**Solution: picking one of the crystals of space group P-4m2 with a set lattice parameter a**

Sought is a crystal among 11 crystals of space group P-4m2 whose lattice parameter a lies within 0.04 Å of 3.57 Å. Calculations use revTPSS in VASP 6.6.1, one candidate after another. Already available for every candidate is its mean atomic mass:

| candidate | mean atomic mass (u) |
|---|---|
| ZnCdTe2 | 108.2 |
| Ga2SbAs | 84.0 |
| NbAlO4 | 30.6 |
| LaNbO4 | 49.3 |
| InBP2 | 46.9 |
| Al2SbAs | 62.7 |
| Ga2AsP | 61.3 |
| GeSn2Pb4C | 143.9 |
| B2SbAs | 54.6 |
| In2SbAs | 106.6 |
| In2SbP | 95.6 |

Guide for the choice: in earlier results for crystals of space group P-4m2, the lattice parameter a is mostly larger where the mean atomic mass is higher.

The search begins with NbAlO4, which gives 3.39 Å. Below the target: a higher mean atomic mass is needed, and InBP2, at 46.9 u, gives 3.56 Å. The search therefore ends here, after two runs, with the crystal that reaches 3.57 Å.